The task is to find, among 12 crystals that contain sulfur, a crystal with a band gap of 2.3 eV to within 0.1 eV. Each candidate is calculated in turn with GLLB-SC in GPAW 26.7.0. The crystal structures used here had been relaxed beforehand with a different method, rVV10.

The following table collects the mean atomic mass, which is known in advance for all candidates.

```
candidate      structure  mean atomic mass (u)
Ge4Sn2Pb2SeS7         Cm                  77.9
Ge2SeS            Pmn2_1                  64.1
W2MoS6                Cm                  72.9
Mo2TeS3             P3m1                  69.3
Ge2Sn2TeS5          P2_1                  67.1
Ge4Sn4Te9S3           P1                 100.5
WMoTe3S             P3m1                 115.8
GeS                 Pnma                  52.3
GeSnS3            P2_1/c                  57.5
Ge4Se3S               Pm                  69.9
MoS2            P6_3/mmc                  53.4
Ge2SeS            P2_1/m                  64.1
```

Since earlier results for crystals that contain sulfur show a higher mean atomic mass mostly accompanying a smaller band gap, the search among them relied on this tendency.

The search starts with Ge4Sn2Pb2SeS7, for which the band gap is 1.8 eV. This is too low, so a crystal with a lower mean atomic mass comes next: Ge2SeS (Pmn2_1), whose mean atomic mass is 64.1 u. It gives 1.8 eV. The value falls short of the target, so the next candidate has a lower mean atomic mass. This is GeS, with 52.3 u, and it gives 2.3 eV. This is the crystal that was sought, and the search ends here.